## Finding the biaxial strain in the (001) plane that gives HfTiO4 (Pnc2) a chosen minimum direct gap

Our task is to find the biaxial strain in the (001) plane at which HfTiO4 (Pnc2) has a minimum direct gap of 3.76 eV, within 0.01 eV. Calculations with LAK, run in VASP, will answer it. We did not relax the structures with the same method: that step had already been done with PBE. We can carry out runs at -2.4, -1.2, 0, +1.2 and +2.4 % and at no other settings.

Starting at 0 %, we find 3.70 eV. The value is too low, but from one run we cannot tell the direction. So we try +2.4 %, which gives 3.44 eV. That step moved us away from the target. We therefore try -1.2 %, on the other side, and obtain 3.76 eV. The search is finished, since this value is close enough to 3.76 eV. It took three runs.